Here we search 9 crystals with the zinc-blende structure for a maximum zone-centre phonon frequency without LO shift of 270 cm⁻¹, allowing 10 cm⁻¹. The calculations use PET-MAD-S 1.6 in UPET and treat one candidate at a time.

Below, the candidates are listed with their mean atomic mass, which we know beforehand.

| candidate | mean atomic mass (u) |
|---|---|
| AgSe | 93.4 |
| MgO | 20.2 |
| CuS | 47.8 |
| SiGe | 50.4 |
| CuO | 39.8 |
| InP | 72.9 |
| TiC | 29.9 |
| PtGe | 133.9 |
| CuSe | 71.3 |

For crystals with the zinc-blende structure, earlier results suggest a simple trend: the mean atomic mass and the maximum zone-centre phonon frequency without LO shift tend to move in opposite directions, so a higher mean atomic mass mostly means a lower maximum zone-centre phonon frequency without LO shift. We let this trend guide the search.

1. Our starting candidate is TiC. Its maximum zone-centre phonon frequency without LO shift turns out to be 581 cm⁻¹.
2. We are above the target, and a crystal with a higher mean atomic mass comes next: AgSe, at 93.4 u. Its result is 165 cm⁻¹.
3. From a linear estimate based on the last two runs, the target should lie at a mean atomic mass near 77.4 u. The closest candidate left is InP, with 72.9 u. Its result is 292 cm⁻¹.

At this point the search has found no crystal that fits. The wanted mean atomic mass should lie between 72.9 u and 93.4 u, as the results and the guiding rule indicate, and no candidate left to try lies in that range. Across three runs, the closest value was 292 cm⁻¹, for InP.